**Finding the thickness of a film with (11-20) faces that gives AlInSbAs (P3m1) the wanted band gap**

We look for the thickness of a film with (11-20) faces that gives AlInSbAs (P3m1) a band gap of 1.660 eV, within 0.050 eV. Each run is a HISS calculation in the unnamed code. Structure relaxation was a separate step. It used another method, HSE06. You can run the calculation at 4.3, 8.6, 13 and 17.3 Å, but at no other setting.

At 4.3 Å, the first run gives 2.485 eV. The result of the first run, at an end setting, is too high. This leaves settings on one side only. So 8.6 Å is the next choice. It gives 2.041 eV.

The step helped, but not enough. The next run is further on, at 17.3 Å. It gives 1.437 eV. The results at 8.6 Å and 17.3 Å bracket the target. Next we run at 13 Å, between the two. It gives 1.648 eV. The result is within the tolerance. The search is done.